# Selecting one of the films that contain indium by its surface energy

The search looks among 13 films that contain indium for one with a surface energy of 1.5 J/m², within 0.1 J/m². Each candidate is calculated in turn with MACE-MPA-0 in MACE. For each candidate, the mean nearest-neighbour distance was calculated earlier. These values appear below.

| candidate | crystal structure | film | mean nearest-neighbour distance (Å) |
|---|---|---|---|
| LiInSn(110) | half-Heusler | 9.4 Å | 2.92 |
| InCuSe2(110) | I-42d | 6.1 Å | 2.44 |
| InN(110) | zinc blende | 3.5 Å | 2.09 |
| Ga2InN3(010) | Imm2 | 15.0 Å | 1.97 |
| Ga5InP6(010) | Cm | 17.5 Å | 2.38 |
| In2SbAs(11-20) | R3m | 6.7 Å | 2.69 |
| InAlN2(110) | P4/mmm | 4.4 Å | 2.07 |
| GaInSb2(11-20) | R3m | 6.7 Å | 2.71 |
| In2O3(0001) | R-3c | 4.8 Å | 2.05 |
| In6Sb3AsP2(10-10) | P31m | 13.4 Å | 2.64 |
| AlGaInAs3(010) | Imm2 | 10.4 Å | 2.50 |
| Hf2In5(100) | P4/mbm | 5.1 Å | 3.02 |
| GaIn2Te3(100) | C2/m | 6.4 Å | 2.97 |

Earlier results for films that contain indium suggest a rule. A larger mean nearest-neighbour distance mostly comes with a lower surface energy. Candidates were chosen with this in mind.

1. The search starts with In2SbAs(11-20). The result is 0.4 J/m².
2. The value is too low. The search moves to a smaller mean nearest-neighbour distance. In2O3(0001), with 2.05 Å, gives 1.1 J/m².
3. The result is too low. The next crystal, Ga2InN3(010), has a smaller mean nearest-neighbour distance of 1.97 Å. It yields 1.5 J/m².

This crystal is therefore the one sought.